Calculations with UPET 0.3.1, using PET-MAD-S 1.6, are performed candidate by candidate in order to find which of 12 crystals that contain indium has a volume per atom of 31.55 Å³, within 0.70 Å³.

The candidates, together with their mean atomic mass, already known, are set out below.

| candidate | structure | mean atomic mass (u) |
|---|---|---|
| HfInN2F | P-6m2 | 68.1 |
| YAl4InN6 | P3m1 | 33.0 |
| VInPb2O6 | P4/mmm | 67.6 |
| Al2GaInP4 | Amm2 | 45.3 |
| InAuSn | R-3m | 143.5 |
| ScInN2 | Pna2_1 | 46.9 |
| KInAg2F6 | Fm-3m | 48.4 |
| GaIn3As2N2 | Pmm2 | 74.0 |
| Al2In2Bi3P | Pmm2 | 117.7 |
| BaIn3 | Cu3Au type | 120.4 |
| Al3Ga4InSb8 | R3m | 90.5 |
| Ga5InAs2N4 | P3m1 | 55.8 |

The choice is guided by earlier results for crystals that contain indium, in which the volume per atom is mostly larger where the mean atomic mass is higher.

We begin with KInAg2F6, which gives 17.55 Å³. Being too low, the result points towards a higher mean atomic mass. The choice falls on Al2In2Bi3P (117.7 u), which gives 31.68 Å³. The target of 31.55 Å³ is matched to within the tolerance, and the search among the crystals stops here.